Looking for the right mean nearest-neighbour distance among crystals of space group Pnma

The task is to find, among 10 crystals of space group Pnma, a crystal whose mean nearest-neighbour distance is 1.85 Å within 0.03 Å. We use PET-MAD-S 1.6+D3(BJ) in UPET 0.3.1 and calculate one candidate after the other. The following table gives the known mean atomic mass for each candidate.

| candidate | mean atomic mass (u) |
|---|---|
| BiSCl | 92 |
| SrHfO3 | 63 |
| BiSI | 123 |
| SbSBr | 78 |
| In2Se3 | 93 |
| CaSeO3 | 33 |
| BaI2 | 130 |
| TaCuS3 | 68 |
| SbSCl | 63 |
| Ca2Ge | 51 |

Earlier results for crystals of space group Pnma show that those with a higher mean atomic mass mostly have a larger mean nearest-neighbour distance. We use this to guide the choice. We start with SbSBr. Its mean nearest-neighbour distance is 2.63 Å. Too high. Next is CaSeO3, whose mean atomic mass is lower, at 33 u. Its result is 1.84 Å. We have found it: CaSeO3, with 1.84 Å, after two runs.